Search over strain along [111] under uniaxial stress for a target uniaxial stress of LiH (rock salt)

Calculations (PBE, VASP) are used to find at which strain along [111] under uniaxial stress the uniaxial stress of LiH (rock salt) equals -0.859 GPa, to within 0.200 GPa. Runs are possible only at the following settings: -2, -1, +1 and +2 %.

Run 1, at +1 %: 1.063 GPa.

Because more stretching needs more tensile stress, and the value obtained so far is too high, the search was moved to -2 %. This run gave -1.991 GPa.

The linear estimate is about -0.9 %. Nearest setting: -1 %. Result: -0.957 GPa.

The result lies within the tolerance of the target, so the search was ended after three runs.

A record of all runs, in chronological order, is given below.

```
strain (%)  uniaxial stress (GPa)
1                           1.063
-2                         -1.991
-1                         -0.957
```